Here the aim was a static permittivity of 7.94, within 0.40, among 16 crystals that contain magnesium. Each candidate was calculated in turn at the r2SCAN+D3(BJ)-ATM level in the unnamed code.

Earlier calculations provide the band gap for every candidate, as given below.

<table>
<tr><th>candidate</th><th>structure</th><th>band gap (eV)</th></tr>
<tr><td>MgGeO3</td><td>Cmcm</td><td>3.75</td></tr>
<tr><td>MgZn3Se4</td><td>P3m1</td><td>2.11</td></tr>
<tr><td>Mg4SiSnO8</td><td>F-43m</td><td>4.01</td></tr>
<tr><td>MgSiP2</td><td>I-42d</td><td>1.58</td></tr>
<tr><td>MgCdSn2P4</td><td>I-4</td><td>1.38</td></tr>
<tr><td>MgSe</td><td>rock salt</td><td>2.51</td></tr>
<tr><td>MgZn2Si3N6</td><td>P31m</td><td>1.56</td></tr>
<tr><td>CsMgF3</td><td>cubic perovskite</td><td>8.06</td></tr>
<tr><td>MgCO3</td><td>R-3c</td><td>5.83</td></tr>
<tr><td>KMgF3</td><td>cubic perovskite</td><td>8.38</td></tr>
<tr><td>MgS</td><td>wurtzite</td><td>4.21</td></tr>
<tr><td>MgSiAs2</td><td>I-42d</td><td>1.49</td></tr>
<tr><td>MgZn3O4</td><td>P3m1</td><td>1.69</td></tr>
<tr><td>MgS</td><td>rock salt</td><td>3.50</td></tr>
<tr><td>MgZn3S4</td><td>P3m1</td><td>2.93</td></tr>
<tr><td>MgS</td><td>P6_3mc</td><td>4.21</td></tr>
</table>

For crystals that contain magnesium, earlier results indicate that the static permittivity is mostly lower where the band gap is larger. This served as a guide in the search. The first candidate, MgSiP2, gives a static permittivity of 10.04. Next, MgZn3S4 was chosen for its larger band gap of 2.93 eV, since the previous value was too high. It yields 7.87. With this result within the tolerance, the crystal meets the target of 7.94, and no further candidates were examined.